Search among crystals of space group Cm for a target minimum direct gap

Among 12 crystals of space group Cm, one with a minimum direct gap of 1.29 eV within 0.10 eV is sought. r2SCAN calculations in the unnamed code treat one candidate at a time. The crystal structures were relaxed beforehand with PBE.

For every candidate the mean atomic mass is available beforehand:

| candidate | mean atomic mass (u) |
|---|---|
| MgHfO3 | 50.16 |
| MgCd3O4 | 53.19 |
| MgZn3O4 | 35.56 |
| YSc2In3N6 | 50.61 |
| GaAlSb2 | 85.06 |
| Ti4SN4O | 29.56 |
| GaAlP2 | 39.66 |
| ZrHfGe2O8 | 45.25 |
| Ge2Bi2Te5 | 133.47 |
| Zn6Al3GaO12 | 33.41 |
| GaAlN2 | 31.18 |
| HfGe2SnO8 | 47.54 |

Earlier results for crystals of space group Cm show that those with a higher mean atomic mass mostly have a smaller minimum direct gap. This trend guides the choice of candidates, and it applies only to crystals of space group Cm. First candidate: ZrHfGe2O8, giving 4.34 eV. Above target, so a higher mean atomic mass is needed. Ge2Bi2Te5, at 133.47 u, gives 0.44 eV. Below target, so a lower mean atomic mass is needed. GaAlSb2, at 85.06 u, gives 0.63 eV. The result falls short of the target. Next is MgCd3O4, whose mean atomic mass is lower at 53.19 u, and it gives 0.72 eV. This is too low, so a crystal with a lower mean atomic mass is next: HfGe2SnO8, with 47.54 u. It gives 3.10 eV. Too high: the search moves to a higher mean atomic mass, choosing YSc2In3N6 (50.61 u). The result is 1.92 eV. The search did not find the wanted crystal. Its mean atomic mass should fall between 50.61 u and 53.19 u, going by the rule followed and the results from six runs. No candidate left untried lies in that interval. The closest result was for MgCd3O4, with 0.72 eV.